Screening zirconium-doped crystals that contain oxygen for a target maximum gap near the Fermi level

Which of 13 zirconium-doped crystals that contain oxygen has a maximum gap near the Fermi level of 2.07 eV, within 0.08 eV? We calculated the maximum gap near the Fermi level with PBE in Quantum ESPRESSO 7.5, one candidate at a time.

The distance to the site's neighbours of each candidate, known from earlier calculations, is listed in the following table.

| candidate | crystal structure | defect | mean distance to neighbours (Å) |
|---|---|---|---|
| LaYAl2O6 | R32 | Zr-doped, cell of 40 atoms | 2.196 |
| LaYTa2O8 | P2 | Zr-doped, cell of 24 atoms | 2.131 |
| ScAl3O6 | R3 | Zr-doped, cell of 40 atoms | 2.167 |
| PbTiO3 | P4mm | Zr-doped, cell of 30 atoms | 1.925 |
| Ba2SrTi3O9 | P4mm | Zr-doped, cell of 30 atoms | 2.092 |
| LaNbO4 | I4_1/a | Zr-doped, cell of 24 atoms | 2.272 |
| LaTaO4 | P2_1/c | Zr-doped, cell of 24 atoms | 2.106 |
| Li2NbBiO6 | R-3 | Zr-doped, cell of 40 atoms | 2.089 |
| Al2O3 | C2/m | Zr-doped, cell of 30 atoms | 2.052 |
| LaY2ScO6 | R3 | Zr-doped, cell of 30 atoms | 2.178 |
| NbBiO4 | P2/c | Zr-doped, cell of 24 atoms | 2.123 |
| Al3InO6 | R3 | Zr-doped, cell of 40 atoms | 2.112 |
| ScAlGa2O6 | R3 | Zr-doped, cell of 40 atoms | 2.126 |

Among zirconium-doped crystals that contain oxygen, a larger distance to the site's neighbours has mostly been found together with a larger maximum gap near the Fermi level in earlier results, and the selection of candidates was guided accordingly.

1. For Zr-doped LaTaO4, the first candidate, the calculation yields 3.72 eV.
2. Since the result is too high, Zr-doped Al2O3, whose distance to the site's neighbours is smaller at 2.052 Å, was calculated next, giving 3.60 eV.
3. With the value above the target, the search moved to Zr-doped PbTiO3, a crystal with a smaller distance to the site's neighbours (1.925 Å), which gives 2.11 eV.

As this value matches the target within the tolerance, the search ends with this crystal, after three runs in total.